For AlInO3 (P6_3/mmc), the strain along [0001] under uniaxial stress is sought at which the mean nearest-neighbour distance equals 1.9496 Å to within 0.0006 Å. The calculations employ PBEsol and were run in SIESTA. Calculations can be carried out only at the following settings: -1, -0.5, 0, +0.5 and +1 %.

The initial run was made at 0 % and produced 1.9453 Å. Because stretching a crystal usually moves its atoms apart, a value that is too low indicates which side of the range to pursue. The run at +1 % was chosen on that basis and yields 1.9497 Å. The result is within the tolerance, so no further runs are required.